Screening crystals that contain nitrogen by minimum direct gap

The task is to find, among 11 crystals that contain nitrogen, one with a minimum direct gap of 2.6 eV within 0.1 eV. Each candidate is calculated in turn with G0W0@PBE in VASP. The crystal structures were relaxed beforehand with another method, PBEsol. For all candidates, the mean atomic mass is given below:

| candidate | structure | mean atomic mass (u) |
|---|---|---|
| YScGaN3 | I4mm | 41 |
| YGaN2 | R-3m | 47 |
| Al5GaN6 | P3m1 | 24 |
| Ca2ZnN2 | I4/mmm | 35 |
| YScAl2N4 | Pmm2 | 30 |
| ScN | zinc blende | 29 |
| Ga2InN3 | P3m1 | 49 |
| YGaN2 | P-4m2 | 47 |
| AlB3N4 | P3m1 | 14 |
| Sc2AlInN4 | P3m1 | 36 |
| ZrBN2Cl | I-4m2 | 33 |

Guide for the choice: in earlier results for crystals that contain nitrogen, the minimum direct gap is mostly smaller where the mean atomic mass is higher.

1. Candidate one, YScGaN3, has a minimum direct gap of 1.3 eV.
2. That is too low, so a crystal with a lower mean atomic mass comes next: ZrBN2Cl, with a mean atomic mass of 33 u. It gives 4.1 eV.
3. Drawing a straight line through the last two results gives a mean atomic mass of about 37 u for the target. Next, then, is Sc2AlInN4 (36 u), with 2.6 eV.

This is the crystal that was looked for, so the search ends here.